Our question concerns YCu (CsCl type): for which pressure is its mean nearest-neighbour distance equal to 2.9198 Å, within a tolerance of 0.0020 Å? We answer it by calculation, using GPAW 26.7.0 with PBEsol. Only the settings 0, 1, 2, 3 and 4 GPa are available for the calculations.

A first calculation is made at 0 GPa. The result is 2.9659 Å. The value so far is too high. We know that pressure usually brings the atoms closer together, so the next setting to try is 2 GPa. It gives 2.9419 Å. Assuming a straight line through the two most recent points, we expect the target at about 3.8 GPa. The run at 4 GPa, the nearest available setting, gives 2.9202 Å. Since this value is close enough to the target of 2.9198 Å, the search is complete. It took three runs.